Pressure as a means of setting the shortest interatomic distance of GaN (zinc blende)

The aim is to find, by calculation with LDA in the unnamed plane-wave code, the pressure for which the shortest interatomic distance of GaN (zinc blende) equals 1.936 Å within 0.001 Å. Calculations are available at -2, -1, 0 and 4.5 GPa and at no other settings.

At 0 GPa, the starting point, the result is 1.930 Å.

It is known that pressure usually brings the atoms closer together. Given a value that is too low, the search turns to -2 GPa, where the result is 1.936 Å. With this result inside the tolerance, the search stops here, having taken two runs.